Among 8 crystals that contain aluminium, one is sought whose formation energy equals -0.37 eV/atom within 0.07 eV/atom. The candidates are calculated one after the other with PBE in VASP 6.6.1. Earlier calculations give the following values of volume per atom for the candidates.

```
candidate  structure  volume per atom (Å³)
GaAlAs2         Ima2                23.644
RbAlCuN2       P-4m2                17.256
TiAlWC           R3m                13.749
LiHf2AlO6     P4/mmm                13.148
AlAgRhRu       F-43m                14.768
AlIn3N4        P-43m                14.527
ZnAl              Cm                15.924
AlGaIn2O4      P-3m1                12.671
```

Earlier results for crystals that contain aluminium show that those with a larger volume per atom mostly have a higher formation energy. This guides the choice of candidates.

The first crystal calculated is AlIn3N4, with a result of -0.23 eV/atom.

The value is too high. Taking TiAlWC next, whose volume per atom is 13.749 Å³ and thus smaller, gives -0.41 eV/atom.

This crystal therefore satisfies the condition, and the search ends after two runs.